GaIn3P4 (Cm): which biaxial strain in the (100) plane gives a minimum direct gap of 0.478 eV, to within 0.005 eV? Calculations with PBE in CP2K 2026.2 should answer this. Calculations are limited to the settings -1, -0.5, 0, +0.5 and +1 %.

Began at 0 % and got 0.456 eV. Since the value is too low and one run cannot show the trend, a run at −1 % follows. It gives 0.498 eV. A straight line through the last two runs reaches the target at about −0.52 %. Nearest available setting is −0.5 %, which gives 0.479 eV. Inside the tolerance, so search finished. Total: three runs.